The aim is to find the share of Zn replaced by Cd at which MgZn5O6 (P31m) has a lattice parameter c of 5.7605 Å, within 0.0200 Å. The runs use SevenNet-0 in SevenNet. Runs can be made at 0, 20, 60, 80 and 100 % only.

The search starts at 60 %. This gives 5.5386 Å.

This lies below the target. To find the direction, a run at 20 % follows. It yields 5.3700 Å.

The last run moved further from the target. The search turns to 100 %. This yields 5.7565 Å.

This is close enough to the target. The search took three runs in all.